We looked for a crystal among 11 crystals of space group Imm2 whose band gap is 0.7 eV, within 0.1 eV, calculating one candidate at a time using RPBE in GPAW. The geometries used here come from an earlier relaxation with PBE, not with the method that produced the tabulated values. Below are the candidates with their mean atomic mass, a property known in advance.

| candidate | mean atomic mass (u) |
|---|---|
| KNaLa2Ti4O12 | 36.17 |
| Ga3AsP2 | 57.67 |
| HfTa3NbC5 | 87.43 |
| TiAl2Co2W | 67.26 |
| TiAl2Ru2W | 81.30 |
| ZrHfW2Mo2 | 138.22 |
| Rb2SnI4Br2 | 106.34 |
| Sc2GeTe2Se2 | 82.24 |
| LiRh3 | 78.92 |
| Mg3ZnO4 | 25.29 |
| Ga3BiSbP | 95.15 |

Earlier results for crystals of space group Imm2 show that those with a higher mean atomic mass mostly have a smaller band gap. This guides the choice of the next candidate.

The search begins with Mg3ZnO4, which gives 2.6 eV. Too high, so we looked for a higher mean atomic mass. The choice is HfTa3NbC5, whose mean atomic mass is 87.43 u, and the result is 0.0 eV. A linear estimate from the last two results points to a mean atomic mass near 70.70 u. The closest remaining candidate is TiAl2Co2W, at 67.26 u, which yields 0.0 eV. Too low, so we looked for a lower mean atomic mass. The choice is KNaLa2Ti4O12, whose mean atomic mass is 36.17 u, and the result is 2.2 eV. A straight line through the last two results puts the target at a mean atomic mass of about 57.37 u. Of the crystals left, Ga3AsP2 comes nearest (57.67 u), and it gives 1.2 eV. The search ends without a crystal to report. Its rule and the results so far say the mean atomic mass should lie between 57.67 u and 67.26 u, yet every candidate left untried falls outside that range. The nearest result was 1.2 eV, for Ga3AsP2. The target had been 0.7 eV, and five runs were made in total.